At which pressure does the density of MgCu2SiO4 (P-3m1) come to 4.73 g/cm³, within 0.01 g/cm³? Calculations with PBE, run in VASP 6.6.1, are used to settle this. Calculations are limited to a fixed set of settings, namely 0, 2, 4 and 6 GPa.

A first calculation at 2 GPa yields 4.65 g/cm³. The latest result is too low. The next setting is taken from the side indicated by the fact that pressure raises the density, so the search proceeds to 6 GPa, where the value is 4.80 g/cm³. Following a straight line through the previous two runs, the target should lie near 4.1 GPa. The nearest setting that can be used is 4 GPa, and it yields 4.73 g/cm³. This meets the target within the allowed tolerance, and the search ends with three runs in total.